**Searching over the biaxial strain in the (100) plane for a wanted density of Fe3Co2Ni (P2/m)**

Which biaxial strain in the (100) plane gives Fe3Co2Ni (P2/m) a density of 8.138 g/cm³? A result within 0.020 g/cm³ counts as a hit. Runs are made with MACE-MPA-0 in MACE 0.3.16. Only a fixed set of settings is available. These are -1, 0, +1 and +2 %.

At +2 %, the first run gives 7.941 g/cm³. The last result was too low. The next step follows from the fact that stretching a crystal usually lowers its density. We therefore try +1 %. The run gives 8.038 g/cm³.

Draw a straight line through the last two results. It meets the target near 0.0 %. The closest setting we can use is 0 %, which gives 8.140 g/cm³. This value is close enough to the target. No further runs are needed.